## A crystal with a chosen change in volume per atom among point defects in crystals that contain arsenic

The task is to find which of 11 point defects in crystals that contain arsenic has a change in volume per atom of 1.35 %, within 0.10 %. The change in volume per atom is calculated for one candidate at a time, with PBE in VASP.

Each candidate already has a calculated distance to the site's neighbours. The values are as follows.

```
candidate    crystal structure                      defect  mean distance to neighbours (Å)
AlGa2As3                  P3m1  Bi-doped, cell of 24 atoms                            2.668
ZnSnAsP                   Pmm2                      25% Si                            2.507
Ga2SbAs                    R3m  Ge-doped, cell of 28 atoms                            2.494
In5Sb2As3                   Cm                    6.67% Hg                            2.702
Al2AsP                    P3m1  Sn-doped, cell of 36 atoms                            2.611
Al4BAs5                    R3m  Zn-doped, cell of 30 atoms                            2.443
Al4AsP3                   Amm2  Pb-doped, cell of 32 atoms                            2.714
Al3Ga2SbAs4                R3m  Cd-doped, cell of 30 atoms                            2.638
Al5GaAsP5                   Cm                       10% S                            2.448
MgAs2H4O8                  P-1   P-doped, cell of 30 atoms                            1.553
Al2Ga3As2P3                 Cm                    11.1% Hg                            2.602
```

Among point defects in crystals that contain arsenic, a larger distance to the site's neighbours mostly goes with a larger change in volume per atom. Earlier results show this. The choice of candidate follows from it. The opening candidate is Zn-doped Al4BAs5, with a result of -0.29 %. The value falls short. A larger distance to the site's neighbours should help. Pb-doped Al4AsP3 has 2.714 Å and gives 2.60 %. Drawn straight through the last two results, the line meets the target near 2.597 Å in distance to the site's neighbours. Al2Ga3As2P3 with 11.1% Hg comes nearest of the rest, at 2.602 Å. The value is 1.29 %. Result for Al2Ga3As2P3 with 11.1% Hg: 1.29 %. It meets the target. The search needed three runs.